The aim of this search is to find which of 15 crystals of three elements has a refractive index of 1.66, within 0.04. The refractive index is calculated with r2SCAN in the unnamed plane-wave code for one candidate at a time.

The band gap of each candidate, known from earlier calculations, is listed in the table below.

| candidate | band gap (eV) |
|---|---|
| ScBN2 (Pmc2_1) | 1.79 |
| HfGe5N8 (I-4) | 1.93 |
| ThCs2F6 (P-62m) | 7.02 |
| PbIF (P4/nmm) | 2.43 |
| RbPbBr3 (Pnma) | 3.22 |
| LiInS2 (Pna2_1) | 2.76 |
| MgCd5S6 (Cm) | 1.89 |
| NaLiC2 (Imm2) | 3.80 |
| NaHO (P2_1/m) | 3.69 |
| K2Na3F5 (I4/mmm) | 6.72 |
| NaLi3F4 (Pm-3m) | 8.95 |
| MgPb2Br6 (P-31m) | 2.72 |
| H4NF (P6_3mc) | 6.56 |
| YCuO2 (P6_3/mmc) | 2.98 |
| Be4SeS3 (P-43m) | 3.12 |

Earlier results for crystals of three elements indicate that a larger band gap mostly goes together with a lower refractive index. The choice of candidates was based on this. The search begins with MgCd5S6, for which the calculation gives 2.26. The value exceeds the target, and the search therefore moves to a larger band gap. For NaLiC2, with a band gap of 3.80 eV, the result is 1.65. The search is complete with NaLiC2, which reaches 1.65 and so meets the target of 1.66 after two runs.